The question was which of 9 crystals that contain niobium came to a Fermi velocity of 8.023 ×10⁵ m/s, within 0.200 ×10⁵ m/s. Candidates were calculated one after the other with r2SCAN in Quantum ESPRESSO 7.5. Before these runs, the structures had been relaxed using PBEsol. Known beforehand, the mean atomic mass of each candidate is listed below.

```
candidate  structure  mean atomic mass (u)
NbCrN2          Pmm2                 43.23
NbRu          P4/mmm                 96.99
NbCoRuMo        Pmmm                 87.21
NbVN2          P-3m1                 42.97
NbMoN2         P-6m2                 54.22
NbP         P6_3/mmc                 61.94
NbW3          P4/mmm                161.11
ZrNbCN        P4/mmm                 52.54
TiNbCN          P3m1                 41.70
```

Previous results for crystals that contain niobium had shown that the Fermi velocity was mostly higher where the mean atomic mass was higher. This was used to pick candidates. First candidate: TiNbCN. Its Fermi velocity came out as 2.525 ×10⁵ m/s. Since the value was too low, the next candidate needed a higher mean atomic mass. NbW3, at 161.11 u, was run and gave 8.106 ×10⁵ m/s. That matched the target of 8.023 ×10⁵ m/s within the tolerance, and the search among crystals stopped here.